For AlB2 (P6/mmm), the biaxial strain in the (0001) plane is sought that gives a maximum zone-centre phonon frequency without LO shift of 671.26 cm⁻¹ to within 10.00 cm⁻¹. Each setting is evaluated with MACE-MPA-0 in MACE 0.3.16. Calculations are available only at -4.5, -3, -1.5 and 0 %, so the question can be answered only for these settings.

Starting at 0 %, the calculation returns 637.53 cm⁻¹. Because the opening run at the extreme end of the range already produced a value below the target, the search could move in one direction only. At -3 % the result was 783.50 cm⁻¹.

As the target lies between the results for -3 % and 0 %, the next setting chosen is -1.5 %, with a result of 694.91 cm⁻¹. The target 671.26 cm⁻¹ falls between the results for -1.5 % and 0 %, which are adjacent settings. Both miss the tolerance. Closest: -1.5 %, at 694.91 cm⁻¹. A straight line between the two results crosses the target near -0.9 %.

The following table collects every run described in this article, arranged in the sequence in which it was performed.

```
strain (%)  max. phonon at Γ, no LO shift (cm⁻¹)
0                                         637.53
-3                                        783.50
-1.5                                      694.91
```